We want to find the biaxial strain in the (11-20) plane at which CrN (WC type) has a density of 6.916 g/cm³, to within 0.020 g/cm³, using PBE in GPAW. Only the settings -2.4, -1.2, 0, +1.2 and +2.4 % are available for runs, so the search is limited to these.

The first run, at 0 %, gives 6.784 g/cm³.

Our current value is too low. Physics points the way here: stretching a crystal usually lowers its density. Following that, we moved to -1.2 % and obtained 6.907 g/cm³. This meets the tolerance, and the search is finished.